The aim was to find the shear strain between [110] and [001] at which the Fermi velocity of TiCu (P4/nmm) came to 4.721 ×10⁵ m/s, within 0.005 ×10⁵ m/s. The runs used HSE06 in the unnamed code. Only a fixed set of settings was available for the simulations: 0, +0.75, +1.5 and +2.25 %.

A first calculation at 0 % yielded 4.790 ×10⁵ m/s. An extreme setting opened the search and produced a value above the target. The next step therefore went the only way left, to +1.5 %, where the result was 4.719 ×10⁵ m/s. That settled it. The result lay within the tolerance, and two runs had been enough. Interpolating between the runs, exactly 4.721 ×10⁵ m/s would have been reached at about +1.458 %.